# Tuning the volume per atom of FeNiSn2 (P6/mmm) by pressure

The pressure at which FeNiSn2 (P6/mmm) has a volume per atom of 16.532 Å³ (tolerance 0.060 Å³) is determined from a series of PBEsol calculations with VASP. Calculations are available only at 0, 3, 6 and 12 GPa.

Run 1: 0 GPa, result 16.952 Å³. It is known that pressure lowers the volume per atom. As the value so far is too high, the search continued with 3 GPa. The result was 16.567 Å³. This satisfies the tolerance for the target value 16.532 Å³, and the search ends after two runs.